At which pressure does the mean nearest-neighbour distance of RuWO5 (I4mm) come to 1.872 Å, within 0.001 Å? This is determined by calculations with PET-OMat-S in UPET 0.3.1. The search is confined to 0, 1.5, 3 and 6 GPa, since runs are possible at these settings only.

Starting at 0 GPa, the result is 1.878 Å.

The result so far is too high, and pressure usually brings the atoms closer together. On that basis the search continues with 1.5 GPa, which returns 1.872 Å. The search ends here, since the result is close enough to the target. Total: two runs.